The volume per atom of NbNi3 (I4/mmm) should come to 12.339 Å³, within 0.006 Å³. The question is which strain along [001] under uniaxial stress achieves this, and PET-OMat-S calculations in UPET 0.3.1 settle it. The calculations could be run only at -2, -1, 0, +1 and +2 %.

The first run, at +1 %, gives 12.427 Å³. So far the value is too high. Physics tells us that stretching a crystal usually gives it more volume. That points the search toward 0 %. The run there gives 12.392 Å³. The value moved toward the target but did not reach it. The next run, at −1 %, goes further. It gives 12.356 Å³. The step helped, but it fell short. We go further, to −2 %. There the value is 12.325 Å³. The two neighbouring settings −2 % and −1 % enclose the target of 12.339 Å³. Yet neither result lands within the tolerance. There is no setting in between to try. The best available is −2 %, at 12.325 Å³. A linear estimate places the target near −1.5 %.